The task: find the pressure at which SrZrCo2O6 (P4/mmm) has a lattice parameter a of 3.643 Å, to within 0.003 Å. We compute with optB88-vdW in SIESTA 5.4.2. The set of possible settings consists of 0, 3, 6, 9 and 12 GPa and nothing in between.

The first run, at 0 GPa, gives 3.688 Å. We know that pressure usually shortens the lattice parameters. With the current value too high, this points to 6 GPa, which yields 3.657 Å. The linear estimate from the last two runs points to about 8.7 GPa. We run at 9 GPa, the closest available setting, and obtain 3.642 Å. The result meets the target 3.643 Å within the tolerance, and we stop here after three runs.

All runs from the steps above appear below, in the order of calculation.

```json
[
  {"pressure (GPa)": 0, "a (Å)": 3.688},
  {"pressure (GPa)": 6, "a (Å)": 3.657},
  {"pressure (GPa)": 9, "a (Å)": 3.642}
]
```